Using PET-MAD-S 1.6 calculations in UPET 0.3.1, one crystal at a time, we look among 13 crystals of space group Cmmm for a transverse speed of sound of 1.87 km/s, within 0.10 km/s.

We begin with the mean atomic mass, already known for each candidate and collected in the table.

| candidate | mean atomic mass (u) |
|---|---|
| V5Sn | 62.2 |
| ZrHf2NbN4 | 74.6 |
| YSc2F9 | 29.2 |
| Ti2NbMoN4 | 42.6 |
| Al7Ru | 36.2 |
| CsPbCl2F | 86.0 |
| Hf3TiN4 | 79.9 |
| Li3SbTe4 | 81.6 |
| Ti3CN2 | 30.6 |
| TiAl6W | 49.2 |
| Sc5InN6 | 35.3 |
| V4C3 | 34.3 |
| Al7Ir | 47.6 |

For crystals of space group Cmmm, earlier results indicate that mean atomic mass and transverse speed of sound mostly run against each other. A higher mean atomic mass tends to mean a smaller value of transverse speed of sound, and we let this steer the search.

The search opens with Ti3CN2, whose transverse speed of sound is 5.68 km/s. This is too high, so we turn to a crystal with a higher mean atomic mass: CsPbCl2F, whose mean atomic mass is 86.0 u. It gives 1.59 km/s. Joining the last two results by a straight line, we expect the target near a mean atomic mass of 82.2 u. The closest remaining candidate is Li3SbTe4, at 81.6 u, which yields 1.93 km/s. With this result the search ends, since the crystal matches the target of 1.87 km/s.